Using PBEsol in VASP 6.6.1, we search for the biaxial strain in the (001) plane at which the density of states near the Fermi level of Ta3WC4 (C2/m) equals 0.299 states/eV per atom to within 0.005 states/eV per atom. The crystal structures used here had been relaxed beforehand with PBE. The only settings at which we can run the calculation are -3, -1.5, 0, +1.5 and +3 %.

Our first run is made at 0 % and returns 0.326 states/eV per atom.

That lies above the target. With only one run we do not yet know which way to move, so we add a run at -1.5 %, which yields 0.301 states/eV per atom.

The result therefore lies close enough to the target of 0.299 states/eV per atom, and we stop after two runs.